Using Quantum ESPRESSO and PBEsol, we search for the biaxial strain in the (001) plane at which AlIn3N4 (Cm) reaches a mean nearest-neighbour distance of 2.0271 Å within 0.0010 Å. Calculations are available only at the following settings: -1.5, -0.75, 0, +0.75 and +1.5 %.

Starting at 0 %, the calculation yields 2.0219 Å.
Physics tells us that stretching a crystal usually moves its atoms apart. With the current value too low, the search moves to +1.5 %, which gives 2.0321 Å.
Drawing a straight line through the last two points gives an estimate of about +0.76 %. We run the nearest setting, +0.75 %, and get 2.0270 Å.
This is within the tolerance, so the search ends.